Which biaxial strain in the (110) plane gives RbCdF3 (cubic perovskite) a volume per atom of 18.658 Å³, within 0.020 Å³? Calculations with RPBE in GPAW settle this. We can run the calculations only at -2.25, -1.5, -0.75 and 0 %.

The first run, at 0 %, gives 19.133 Å³. The current value is too high. Physics tells us that stretching a crystal usually gives it more volume. On that basis we pick −1.5 % next and get 18.821 Å³.

A straight line through the last two runs reaches the target at about −2.28 %. The nearest available setting is −2.25 %, which gives 18.664 Å³. This meets the target of 18.658 Å³: −2.25 % gives 18.664 Å³, after three runs in all.